Among 12 crystals of space group R3m, we want one whose elastic constant C12 is 31 GPa, within 4 GPa. The elastic constant C12 comes from PET-OMat-S calculations in UPET 0.3.1, one crystal at a time. Earlier calculations provide one more number per candidate, the mean nearest-neighbour distance. See the table.

| candidate | mean nearest-neighbour distance (Å) |
|---|---|
| Ta2Si3C5 | 1.9578 |
| Co3Sn2SeS | 2.3297 |
| InAu2BiSb2 | 2.8977 |
| Fe2CoNi | 2.5029 |
| V2NiPtSi2 | 2.3842 |
| ZnTe | 2.6768 |
| VGaGeC | 2.0450 |
| BeCd4Te4Se | 2.6878 |
| Si9Ge2Sn3 | 2.4540 |
| Ge2Sn3C9 | 1.8219 |
| Si4Ge4SnC | 2.2975 |
| Mn3CoN | 1.7896 |

Earlier results for crystals of space group R3m show a pattern. Those with a larger mean nearest-neighbour distance mostly have a lower elastic constant C12. This guides our choice.

For Ta2Si3C5, the first candidate, the elastic constant C12 is 93 GPa. Too high. We move to a larger mean nearest-neighbour distance and choose Fe2CoNi, whose mean nearest-neighbour distance is 2.5029 Å. The result is 130 GPa. The rule of thumb fails for Fe2CoNi. Its result moved away from the target. So the mean nearest-neighbour distance alone does not decide it. We go on. Since the value lies above the target, I choose a crystal with a larger mean nearest-neighbour distance. This is BeCd4Te4Se (2.6878 Å), which gives 28 GPa. So this crystal is the one we wanted. We stop.